# The share of P replaced by As needed for a chosen density of states near the Fermi level in VP (NiAs type)

Target: a density of states near the Fermi level of 0.57 states/eV per atom for VP (NiAs type), with a tolerance of 0.01 states/eV per atom. We vary the share of P replaced by As and calculate each case with LAK in VASP. Before these calculations, the structures had been relaxed with PBEsol. The settings we can actually compute are 0, 33.3, 50, 83.3 and 100 %, and no others.

At 100 % the result is 0.66 states/eV per atom. The first run used an end of the available range and gave a value above the target. Only settings on one side remain, so 50 % is run next. It gives 0.62 states/eV per atom. Good direction, not there yet. Going further to 33.3 % gives 0.61 states/eV per atom. That step went the right way but not far enough, so we go on to 0 %. It gives 0.57 states/eV per atom. The result matches 0.57 states/eV per atom within the tolerance, which ends the search after four runs.